## A search over the shear strain between [110] and [001] for a given mean nearest-neighbour distance of Cu2ZnSnSe4 (I-42m)

Using PET-OMat-S in UPET, we searched for the shear strain between [110] and [001] at which the mean nearest-neighbour distance of Cu2ZnSnSe4 (I-42m) equalled 2.449 Å within 0.001 Å. The available settings were 0, +2.25, +4.5 and +6.75 %, and no calculations were made between or beyond them.

At 0 %, the first calculation gave 2.462 Å.

With the first run at the end of the available range and its result too high, every remaining candidate lay on one side. We took +2.25 % next and obtained 2.458 Å.

According to a straight line through the two latest points, the target lay near +7.3 %. A run at +6.75 %, as close to this as possible, gave 2.450 Å.

This was within the tolerance of the target, and the search ended after three runs.